The task is to find a crystal with a density of 8.51 g/cm³ among 14 crystals that contain selenium. A result within 0.10 g/cm³ counts. We run r2SCAN+D3(BJ) in VASP 6.6.1, one candidate at a time. Below is the known mean atomic mass of each candidate.

| candidate | mean atomic mass (u) |
|---|---|
| Sb4Te2SeS3 (Pm) | 91.74 |
| MoSe2 (P6_3/mmc) | 84.63 |
| Al8Te4Se3S (P3m1) | 62.20 |
| Hf4Se3S5 (Cm) | 92.60 |
| GaIn3Se3S (P3m1) | 85.39 |
| ZrHf4Se10 (P-3m1) | 106.33 |
| ZrHf3Se3S5 (Pm) | 85.33 |
| W2SeS3 (Imm2) | 90.47 |
| Mo2TeSeS2 (P3m1) | 77.10 |
| W4Se3S5 (Pm) | 94.38 |
| NbWSe4 (P-3m1) | 98.77 |
| Ga2InSe3 (Cm) | 81.86 |
| Ga4TeSe2S (P3m1) | 74.56 |
| TaSe2 (R3m) | 112.96 |

For crystals that contain selenium, past results show a trend. When the mean atomic mass is higher, the density is mostly higher as well. We let this guide the search. We begin with Ga4TeSe2S. Its calculated density is 4.91 g/cm³. To bring the value up, the next candidate has a higher mean atomic mass: ZrHf4Se10 (106.33 u). The result is 7.02 g/cm³. With the result below the target, the search moved to TaSe2, whose mean atomic mass is higher at 112.96 u, and obtained 8.49 g/cm³. So this is the crystal that matches the target of 8.51 g/cm³. The search ends.